Which pressure brings the density of BaSnSO2 (P4/mmm) to 6.020 g/cm³? We accept results within 0.030 g/cm³. Each run is done with VASP 6.6.1 at the PBE level. Runs can be done at 0, 2.5, 5 and 10 GPa and nowhere else. Any answer has to come from one of these settings.

Starting point: 0 GPa. This gives 5.707 g/cm³. The search stands at a value that is too low. It is known that pressure raises the density. Following that, the next setting is 2.5 GPa. It gives 5.866 g/cm³. A linear estimate from the last two points puts the target near 4.9 GPa. We run 5 GPa, the closest setting. It gives 6.011 g/cm³. The target is met at 5 GPa, which gives 6.011 g/cm³. The search took three runs.

Below is a record of each run. The first row is the first run made.

\begin{tabular}{lr}
\hline
pressure (GPa) & density (g/cm³) \\
\hline
0 & 5.707 \\
2.5 & 5.866 \\
5 & 6.011 \\
\hline
\end{tabular}